# Screening of crystals of space group Amm2 for a specified effective electron mass

To find which of 12 crystals of space group Amm2 reaches an effective electron mass of 0.32 mₑ to within 0.03 mₑ, candidates were calculated in turn using PBE as implemented in SIESTA. Values of the minimum direct gap from earlier calculations are available for all candidates and are given in the table.

| candidate | minimum direct gap (eV) |
|---|---|
| Cd4TeS3 | 0.329 |
| MgTa2SnO8 | 2.292 |
| W3TeO12 | 1.046 |
| TaPb2BiO6 | 1.881 |
| MgNb2SnO8 | 1.986 |
| Ga4AsP3 | 1.094 |
| BaCaZr2O6 | 3.688 |
| BaSrHf2O6 | 3.030 |
| LaTaPb2O6 | 2.627 |
| Zn3CdO4 | 0.487 |
| NaLaHf2O6 | 3.972 |
| Al4As3P | 1.518 |

In earlier results for crystals of space group Amm2, the minimum direct gap and the effective electron mass mostly rise together, and this relation guided which candidate came next. The initial candidate, LaTaPb2O6, has a calculated effective electron mass of 0.55 mₑ. This is too high, so a crystal with a smaller minimum direct gap is taken next: TaPb2BiO6, with a minimum direct gap of 1.881 eV. It gives 0.55 mₑ. The value being too high, the search turns to Ga4AsP3, which has a smaller minimum direct gap (1.094 eV). Its calculated value is 0.09 mₑ. A straight line through the last two results puts the target at a minimum direct gap of about 1.488 eV. Of the remaining candidates, Al4As3P comes closest with 1.518 eV, and it gives 0.31 mₑ. This crystal is therefore the one that was sought, and the search ended there.